The volume per atom of YAlGa2N4 (Pm) was calculated with Quantum ESPRESSO at the PBEsol level for several values of the biaxial strain in the (001) plane, until a value of 12.59 Å³ was reached within 0.02 Å³. The available settings are restricted to -1.6, -0.8, 0, +0.8 and +1.6 %.

At -0.8 %, a value of 12.46 Å³ was obtained. The value obtained so far was too low. Since stretching a crystal usually gives it more volume, the search moved to +0.8 %, which gave 12.69 Å³. A straight line through the last two runs reaches the target at about +0.10 %. The nearest available setting, 0 %, gave 12.58 Å³. This result agrees with the target within the tolerance, so that no further runs were required.